This section determines, by PBEsol calculations in VASP, the share of Se replaced by S that brings the bulk modulus of Se (Pm-3m) to 86.09 GPa within 0.60 GPa. Runs can be performed at 0, 25, 50 and 100 %, and at no other setting.

The first run, at 50 %, gives 87.41 GPa. The value exceeds the target, and the direction of the dependence is not yet known. A second run at 100 % gives 95.28 GPa. The value moved away from the target. The setting is therefore changed in the opposite direction, to 25 %, giving 85.91 GPa. The tolerance is met, and no further runs are needed. The search took three runs. By interpolation, the setting for exactly 86.09 GPa is about 28.0 %.